Using LDA in VASP, we searched for the biaxial strain in the (0001) plane giving a volume per atom of 13.467 Å³ for Ti4ZnPbN2 (P-6m2), to within 0.020 Å³. Runs were possible only at -0.8, 0, +0.8 and +1.6 %.

We started at +0.8 %, which gave 13.602 Å³. The result so far was too high. It is known that stretching a crystal usually gives it more volume, so 0 % was chosen next and gave 13.462 Å³.

This was within the tolerance, and the search ended after two runs. Interpolating between runs, exactly 13.467 Å³ would have been reached at about +0.029 %.